Search over pressure for a set lattice parameter a of CaF2 (fluorite)

CaF2 (fluorite): which pressure gives a lattice parameter a of 5.26 Å, to within 0.01 Å? Calculations with PBEsol in VASP should answer this. Possible settings for the runs: 0, 5, 10 and 20 GPa only.

Starting at 5 GPa gives 5.34 Å. 10 GPa next, because the value is too high and pressure usually shortens the lattice parameters. Result: 5.26 Å. Inside the tolerance, so search finished. Total: two runs.